# Finding the biaxial strain in the (0001) plane at which SiC (wurtzite) reaches a target mean nearest-neighbour distance

Target: a mean nearest-neighbour distance of 1.9057 Å for SiC (wurtzite), within 0.0010 Å. Setting to vary: biaxial strain in the (0001) plane. Each value is calculated with PBE in ABINIT 10.8.3. The available settings are 0, +1, +2 and +3 %. No other values can be run.

First run: 0 %. Result: 1.8913 Å. The current result is too low. We know that stretching a crystal usually moves its atoms apart. So we move to +1 %. The result there is 1.9058 Å. Close enough. The search stops after two runs.